Task: determine the strain along [100] under uniaxial stress for which the mean nearest-neighbour distance of Ti3IrSi4 (Pm) equals 2.4426 Å to within 0.0010 Å, using PET-MAD-S 1.6 calculations in UPET 0.3.1. Restrict the search to -2.25, -1.5, -0.75 and 0 %, since these are the only settings at which runs can be carried out.

Run 1 at 0 %: 2.4577 Å. The value so far is too high. Since stretching a crystal usually moves its atoms apart, the next setting to try is -0.75 %, which gives 2.4503 Å. Linearly, the target would lie at about -1.53 %. The closest setting available is -1.5 %. It gives 2.4428 Å. That is close enough to the target, so we stop here.